The aim was to find which of 13 crystals of space group P-43m had a longitudinal speed of sound of 10.5 km/s, within 0.2 km/s. The longitudinal speed of sound was calculated for one candidate at a time with MACE-MPA-0 in MACE.

The mean atomic mass of every candidate was already known and is listed below.

| candidate | mean atomic mass (u) |
|---|---|
| Mg3CdO4 | 31.2 |
| Al4AsP3 | 34.5 |
| B4PN3 | 14.5 |
| Zr3GeO8 | 39.5 |
| GaIn3As4 | 89.2 |
| GaAl3As4 | 56.3 |
| GePb4C3 | 117.2 |
| GaIn3P4 | 67.3 |
| NaLi3TiSe4 | 45.3 |
| ZnCd3S4 | 66.4 |
| Y2Mg3Bi4 | 120.7 |
| GaIn3Sb4 | 112.7 |
| Zr3TiPd4Sn4 | 101.8 |

Candidates were chosen using a trend seen in earlier results for crystals of space group P-43m, where a higher mean atomic mass mostly came with a lower longitudinal speed of sound.

The first candidate was GaIn3P4, with a longitudinal speed of sound of 5.0 km/s. The result was below the target, and the next candidate was chosen with a lower mean atomic mass. This was Mg3CdO4 (31.2 u), which gave 6.1 km/s. This was too low, so a crystal with a lower mean atomic mass came next: B4PN3, with a mean atomic mass of 14.5 u. It gave 10.6 km/s. B4PN3 met the target with 10.6 km/s, after three runs.